The target is a Fermi velocity of 3.585 ×10⁵ m/s, within 0.080 ×10⁵ m/s, and the candidates are 9 crystals that contain manganese. Calculations with PBEsol in Quantum ESPRESSO are run for one of them at a time.

The table below gives the mean nearest-neighbour distance of the candidates, as found in earlier calculations.

```
candidate,structure,mean nearest-neighbour distance (Å)
MnAu2,I4/mmm,2.736
MnCoSe,half-Heusler,2.393
MnN,zinc blende,1.820
MnCoSb,half-Heusler,2.480
MnFeCo,I4mm,2.416
MnCoS,half-Heusler,2.315
MnFeNiPd,P3m1,2.397
MnCoTe,half-Heusler,2.508
VMnB2,Amm2,1.976
```

In earlier results for crystals that contain manganese, the mean nearest-neighbour distance and the Fermi velocity mostly rise together: a larger mean nearest-neighbour distance tends to come with a higher Fermi velocity. This informs which candidate we take.

The search begins with MnCoTe, whose Fermi velocity turns out to be 4.475 ×10⁵ m/s. Since the value is too high, we pick a candidate with a smaller mean nearest-neighbour distance. That is MnCoSe, at 2.393 Å, which yields 2.977 ×10⁵ m/s. If we draw a straight line through the last two results, the target falls at a mean nearest-neighbour distance of roughly 2.440 Å. The closest candidate left is MnFeCo, at 2.416 Å, which yields 2.696 ×10⁵ m/s. MnFeCo did not behave as the rule of thumb predicts, since its result moved away from the target. So the mean nearest-neighbour distance is not everything, and we continue. We are below the target, so we move to a larger mean nearest-neighbour distance and take MnCoSb (2.480 Å). The result is 3.554 ×10⁵ m/s. The search is complete after four runs, since this crystal meets the requirement.